**Searching among crystals of three elements for a set value of minimum direct gap**

The goal is to find, among 10 crystals of three elements, a crystal with a minimum direct gap of 1.8 eV. A deviation of 0.1 eV is accepted. The minimum direct gap of each candidate is computed separately with r2SCAN in the unnamed plane-wave code.

Earlier calculations provide one formation energy per candidate. The table lists these values.

```
candidate                  formation energy (eV/atom)
HfGeO4 (P-4m2)                                 -2.517
AlBiO3 (R-3)                                   -2.267
HgZnTe2 (R3m)                                  -0.359
MoTe3O12 (P4/m)                                -1.126
SnPbO3 (cubic perovskite)                      -1.546
Mg6SeS5 (P-62m)                                -1.621
MgTiO3 (C2/m)                                  -3.182
Zr4GeO10 (Immm)                                -3.118
MgCd7O8 (P3m1)                                 -1.364
CaClF (P6_3/mmc)                               -3.448
```

For crystals of three elements, earlier results link the formation energy and the minimum direct gap. Where the formation energy is higher, the minimum direct gap is mostly smaller. This guides the selection.

Candidate one is MgCd7O8. Its calculated minimum direct gap is 0.3 eV. This is too low. A crystal with a lower formation energy is next: HfGeO4, with -2.517 eV/atom. It gives 1.8 eV. This crystal meets the requirement. The search ends after two runs.